The aim is a maximum zone-centre phonon frequency without LO shift of 154.77 cm⁻¹, within 8.00 cm⁻¹, among 12 crystals that contain platinum. Each candidate gets its own PBEsol calculation in VASP 6.6.1. Earlier calculations already give the mean nearest-neighbour distance of every candidate, listed below.

```
candidate              mean nearest-neighbour distance (Å)
SrCaPt2O6 (P-6m2)                                    2.147
TaPtSi (half-Heusler)                                2.575
PtGeTeS (R3m)                                        2.614
Ag2Pt3 (C2/m)                                        2.755
Zr3Al3Cu2Pt (P-62m)                                  2.600
Al4NiCu2Pt (Pmmm)                                    2.545
Fe2Ni3Pt (P4/mmm)                                    2.493
Al2CuPt (P-3m1)                                      2.535
LiAlPtSn (F-43m)                                     2.749
PtWMo2 (P4/mmm)                                      2.768
CoPt (NiAs type)                                     2.614
BaCdPt (P-6m2)                                       2.963
```

Previous data on crystals that contain platinum link a larger mean nearest-neighbour distance to a lower maximum zone-centre phonon frequency without LO shift in most cases, and that steers which candidate comes next.

The search starts with Ag2Pt3, whose maximum zone-centre phonon frequency without LO shift comes out at 193.89 cm⁻¹. The result lies above the target, so the search moves to a larger mean nearest-neighbour distance. PtWMo2, at 2.768 Å, gives 234.15 cm⁻¹. This goes the wrong way, with PtWMo2 further from the target than the previous candidate. More than mean nearest-neighbour distance matters here, and the search carries on. With the value too high, BaCdPt comes next for its larger mean nearest-neighbour distance of 2.963 Å, and it gives 155.36 cm⁻¹. Found it. This crystal meets the tolerance after three runs.